We seek the biaxial strain in the (001) plane for which the mean nearest-neighbour distance of Si2GeC (Pm) equals 2.016 Å within 0.001 Å. The calculations are done with PBEsol using GPAW 26.7.0. Only the settings -2.25, -1.5, -0.75 and 0 % were available for the runs.

We begin at 0 %. The result is 2.027 Å. The value obtained so far is too high. Since stretching a crystal usually moves its atoms apart, the search moves to -0.75 %. This run gives 2.022 Å. Fitting a straight line to the last two runs points to about -1.65 %. We take -1.5 % as the nearest option. The result is 2.016 Å. This value meets the target of 2.016 Å within the tolerance. The search is complete.

All runs are collected in the following table. They appear in the order in which they were carried out.

```json
[
  {"strain (%)": 0, "mean nearest-neighbour distance (Å)": 2.027},
  {"strain (%)": -0.75, "mean nearest-neighbour distance (Å)": 2.022},
  {"strain (%)": -1.5, "mean nearest-neighbour distance (Å)": 2.016}
]
```